## Strain along [100] under uniaxial stress as a control on the uniaxial stress of Al2CdTe4 (I-4)

Calculations with PBE in Quantum ESPRESSO are used to determine the strain along [100] under uniaxial stress at which Al2CdTe4 (I-4) has a uniaxial stress of 0.3 GPa, to within 0.1 GPa. No settings other than -2, -1, +1 and +2 % were considered in the runs.

We begin at +2 %, where the calculation yields 0.6 GPa.

The current value is too high, and the physics offers a clear guide here: more stretching needs more tensile stress. Following this, the search turns to -1 %, where the value is -0.3 GPa.

A linear estimate from the last two results places the target near +1.0 %. We therefore run at +1 %, the closest available setting, and obtain 0.3 GPa.

That result is close enough to the target, so no further runs are needed. In total the search took three runs.